The question is at which biaxial strain in the (001) plane the volume per atom of AlSiGeO6 (P2) reaches 15.719 Å³, within 0.010 Å³. Calculations with LDA in GPAW answer it. Calculations can be performed at -1.6, -0.8, 0, +0.8 and +1.6 % and at no other setting.

Run 1: +1.6 %. Result: 15.909 Å³.

Status: the value is too high. Known relation: stretching a crystal usually gives it more volume. Next setting: 0 %. Result: 15.788 Å³.

Drawing a straight line through the last two runs puts the target at about -0.91 %. The run is made at -0.8 %, as close as possible. It gives 15.717 Å³.

The target of 15.719 Å³ is met within the tolerance. The search stops here.

All runs from this protocol are collected in the following table. They appear in the order of execution.

| strain (%) | volume per atom (Å³) |
|---|---|
| 1.6 | 15.909 |
| 0 | 15.788 |
| -0.8 | 15.717 |